## Finding the pressure that gives BeO (wurtzite) the wanted elastic constant C12

We seek the pressure at which BeO (wurtzite) attains an elastic constant C12 of 153.47 GPa to within 3.00 GPa, determining it through PBEsol calculations in Quantum ESPRESSO 7.5. It should be kept in mind that the available settings are limited to 0, 5, 10 and 20 GPa.

The search begins at 20 GPa, where the result is 196.09 GPa.
A value that is too high at the very end of the range leaves only the settings on one side to be tried, and the search accordingly moved to 10 GPa, where the result was 161.98 GPa.
Since the change so far is in the right sense but too small, the calculation is repeated further along at 5 GPa and yields 144.76 GPa.
Although the neighbouring settings 5 GPa and 10 GPa bracket the target of 153.47 GPa, neither result lies within the tolerance, so no setting meets the requirement. Of the two, 10 GPa comes closest with 161.98 GPa, and linear interpolation places the target at about 7.5 GPa.

The following table gathers all of the runs just described, kept in their original sequence.

```
pressure (GPa)  C12 (GPa)
20                 196.09
10                 161.98
5                  144.76
```